Screening crystals of space group I4/mcm for a target effective hole mass

Problem: which of 12 crystals of space group I4/mcm has an effective hole mass of 1.40 mₑ, to within 0.04 mₑ? We calculate the effective hole mass with r2SCAN in VASP, one candidate at a time.

From earlier calculations we have the following values of minimum direct gap for the candidates.

| candidate | minimum direct gap (eV) |
|---|---|
| Tl3SeO4F | 3.34 |
| MgPbSe2 | 0.34 |
| HgPbSe2 | 0.38 |
| ScBiO3 | 1.62 |
| NaInTe2 | 1.15 |
| AlGaS2 | 0.52 |
| KInTe2 | 1.56 |
| TlPbBr3 | 2.35 |
| KPb2Br5 | 3.49 |
| CdPbSe2 | 0.33 |
| SrPbO3 | 0.38 |
| GaBiO3 | 1.98 |

Previous results for crystals of space group I4/mcm indicate that the effective hole mass is mostly larger when the minimum direct gap is larger. That helps us choose among the candidates.

The first candidate is AlGaS2, and its effective hole mass comes out as 0.46 mₑ. With the value too low, the next choice is KPb2Br5, which has a larger minimum direct gap of 3.49 eV and gives 1.40 mₑ. We have found the crystal we were looking for, after two runs.